I looked for the pressure that gives TiMoSe4 (Pmma) a lattice parameter c of 5.7841 Å, allowing 0.0040 Å either way. The calculations use PBE+D3(BJ) in VASP 6.6.1. The available runs cover 0, 1, 2 and 3 GPa and nothing in between.

The first run, at 0 GPa, gives 5.8612 Å. With the value too high, I used what is known from physics: pressure usually shortens the lattice parameters. That pointed me to 2 GPa, and the run gave 5.8081 Å. A straight line through the last two runs reaches the target at about 2.9 GPa. The nearest setting available is 3 GPa, which gives 5.7849 Å. This result meets the target within the tolerance, and three runs were enough.